In this protocol the strain along [110] under uniaxial stress is varied until the density of FePd6Pt (P4/mmm), calculated with EAM in LAMMPS 22 Jul 2025, matches 12.82 g/cm³ within 0.01 g/cm³. Runs are available at 0, +1.2, +2.4 and +3.6 % and at no other setting.

The search opens with a run at 0 %, which gives 12.90 g/cm³. As the current result is too high and stretching a crystal usually lowers its density, the search continues on the side this indicates, with +2.4 %. That run gives 12.82 g/cm³. The result therefore agrees with the target of 12.82 g/cm³ within the tolerance, and no further runs are needed.